### Selecting among films that contain cadmium a crystal with a prescribed surface energy

Among 11 films that contain cadmium, one is sought whose surface energy equals 0.725 J/m² within 0.040 J/m². The candidates are calculated one after the other with SevenNet-0 in SevenNet. Earlier calculations provide the mean nearest-neighbour distance for every candidate, as shown below.

| candidate | crystal structure | film | mean nearest-neighbour distance (Å) |
|---|---|---|---|
| ZnCd4Te4Se(11-20) | R3m | 6.7 Å | 2.7070 |
| CdHg(11-20) | R-3m | 10.6 Å | 3.0383 |
| ZnCdSe2(010) | Cm | 6.2 Å | 2.4948 |
| Zn2CdSeS2(100) | Imm2 | 8.0 Å | 2.3763 |
| MgCdSe2(11-20) | R-3m | 7.9 Å | 2.6203 |
| CdSiSbN(11-20) | P3m1 | 9.8 Å | 2.0307 |
| ZrCdCu2(110) | Heusler | 6.8 Å | 2.7043 |
| CdSiP2(11-20) | R3m | 5.9 Å | 2.2795 |
| Mg3Zn2CdO6(10-10) | P31m | 10.0 Å | 1.9674 |
| Na2CdFeAs2(001) | P-4m2 | 21.6 Å | 2.8108 |
| Zn3CdO4(010) | Cm | 5.0 Å | 1.9513 |

The choice is guided by earlier results for films that contain cadmium: where the mean nearest-neighbour distance is larger, the surface energy mostly takes a smaller value.

The first candidate is ZnCd4Te4Se(11-20), whose surface energy comes out as 0.191 J/m². As the value falls short of the target, the next candidate should have a smaller mean nearest-neighbour distance. This is Zn2CdSeS2(100), at 2.3763 Å, which gives 0.343 J/m². The result lies below the target. The next choice is therefore CdSiSbN(11-20), whose mean nearest-neighbour distance of 2.0307 Å is smaller. Its result is 0.277 J/m². For CdSiSbN(11-20), the result moved in the wrong direction, which shows that the mean nearest-neighbour distance is not the sole guide. The search is continued. Since the value is too low, a candidate with a smaller mean nearest-neighbour distance is chosen, namely Zn3CdO4(010) (1.9513 Å). The calculation gives 0.748 J/m². Zn3CdO4(010) meets the target with 0.748 J/m², after four runs in total.